The biaxial strain in the (001) plane is sought at which the density of Si3GeO8 (C2) comes to 2.599 g/cm³, to within 0.008 g/cm³. Runs use MACE-MPA-0 with MACE. Calculations are available only at -1.6, -0.8, 0, +0.8 and +1.6 %.

The search begins at 0 % with a result of 2.510 g/cm³.

The last result is too low. As stretching a crystal usually lowers its density, the next candidate is −1.6 %, whose run gives 2.597 g/cm³. The result lies within the tolerance, and the search stops here.